## Search among films with (10-10) faces for a target electron affinity

Task: find which of 16 films with (10-10) faces has an electron affinity of 2.3 eV, within 0.1 eV. The electron affinity is calculated for one candidate at a time with LDA in CP2K 2026.2.

Starting point: band gap per candidate, from earlier calculations.

```
candidate         crystal structure                     film  band gap (eV)
Cs2ZrF6(10-10)                P-3m1                   21.4 Å           6.85
MgTe(10-10)               NiAs type                    7.2 Å           1.31
CdSe(10-10)                       –  11 Å, Se at the surface           1.10
Cd3Se2S(10-10)                    –   11 Å, S at the surface           1.17
Si5SnC6(10-10)                 P31m                    9.5 Å           1.72
AlP(10-10)                 wurtzite                   13.4 Å           1.66
AlGaCu2O4(10-10)              P-3m1                    5.0 Å           0.99
B6AsP2N3(10-10)                P31m                   13.0 Å           0.19
SiC(10-10)                   P6_3mc         10.7 Å, H-capped           2.62
CdCN2(10-10)                   R-3m                    6.1 Å           0.55
CdS(10-10)                NiAs type                    6.6 Å           0.81
Cd3TeSe2(10-10)                   –  11 Å, Te at the surface           0.73
InN(10-10)                 wurtzite                    9.1 Å           0.35
ZnS(10-10)                 wurtzite                    9.8 Å           2.26
Pb4SeS3(10-10)                 R-3m                    3.6 Å           0.58
Ge(10-10)                  P6_3/mmc          6.9 Å, H-capped           0.98
```

Among films with (10-10) faces, a larger band gap has mostly gone with a smaller electron affinity in earlier results, and the search uses this to choose the next candidate. The first candidate is Ge(10-10). Its electron affinity comes out as 3.1 eV. Above target. The next candidate, ZnS(10-10), has a larger band gap of 2.26 eV and returns 3.7 eV. Contrary to the guiding rule, ZnS(10-10) is further from the target. Other factors besides band gap are involved, and the search goes on. Since the result is above target, SiC(10-10) is chosen for its larger band gap of 2.62 eV. It gives 2.3 eV. The value agrees with 2.3 eV within tolerance, which identifies this crystal as the one being searched for.